## Searching crystals of space group C2/m for a target formation energy

This part records a search among 9 crystals of space group C2/m for a formation energy of -0.3225 eV/atom, within 0.0600 eV/atom. Each candidate was calculated on its own with PBEsol in GPAW.

For reference, this table shows the mean nearest-neighbour distance of each candidate from earlier calculations.

```
candidate  mean nearest-neighbour distance (Å)
VMnSi4                                  2.4813
Na2ZnSnO4                               2.1619
Hf3SiSe8                                2.5474
Sn4Te2SeS                               2.9665
HfSn3O8                                 2.0623
Y2InCu3O6                               1.9263
ZnSn2O3                                 2.1018
IrSe2                                   2.4510
BaBiO3                                  2.2578
```

Earlier results show that, among crystals of space group C2/m, a larger mean nearest-neighbour distance mostly goes with a higher formation energy. This guided which candidate I tried next.

For the first candidate, Na2ZnSnO4, I obtained -1.6878 eV/atom. Since the result was too low, the next candidate needed a larger mean nearest-neighbour distance. I chose Hf3SiSe8, with 2.5474 Å, and got -0.8946 eV/atom. The value lies below the target, so I went on to Sn4Te2SeS, whose mean nearest-neighbour distance is larger (2.9665 Å). It gave -0.3548 eV/atom. The value is close enough to -0.3225 eV/atom, so this crystal is the one I wanted, found after three runs.